## Strain along [001] under uniaxial stress required for a target Fermi velocity in LiPd2Ge (Heusler)

The aim was a Fermi velocity of 7.348 ×10⁵ m/s for LiPd2Ge (Heusler), with a tolerance of 0.020 ×10⁵ m/s, reached by varying the strain along [001] under uniaxial stress. All runs were done in SIESTA 5.4.2 at the PBE+SOC level. The geometries used here came from an earlier relaxation with PBEsol. Runs were available for -3, -2, -1 and 0 %, and only for these.

The run at 0 % came first and yielded 7.411 ×10⁵ m/s. Next came -2 %, which gave 7.155 ×10⁵ m/s. It was chosen because the first run, made at an extreme setting, had given a value that was too high, leaving settings on one side only.

The target lay between the results at -2 % and 0 %, so -1 %, between them, was run next. It gave 7.347 ×10⁵ m/s. The result lay within the tolerance of the target, so no further runs were made. Interpolated between the runs, exactly 7.348 ×10⁵ m/s would have been reached at about -0.98 %.

The runs described above are listed below in the order in which they were carried out.

| strain (%) | mean Fermi velocity (×10⁵ m/s) |
|---|---|
| 0 | 7.411 |
| -2 | 7.155 |
| -1 | 7.347 |